# Finding the biaxial strain in the (001) plane that gives Au8SO3 (P-42m) a target band gap

For Au8SO3 (P-42m), we search for the biaxial strain in the (001) plane that gives a band gap of 1.416 eV within 0.006 eV, using HSE06@PBE in GPAW 26.7.0. We take the crystal structures from relaxations carried out with PBEsol. A run is possible at -1.6, -0.8, 0, +0.8 and +1.6 %, and at no setting in between or beyond.

At 0 %, the first calculation yields 1.457 eV. Too high, but one run leaves the direction unknown. We therefore run at +1.6 %, which yields 1.495 eV.

A straight line through the last two runs reaches the target at about −1.73 %. The nearest available setting is −1.6 %, which gives 1.375 eV. The last two runs, joined by a straight line, point to about −0.51 %. The closest available setting, −0.8 %, gives 1.420 eV. With this result inside the tolerance, the search is complete.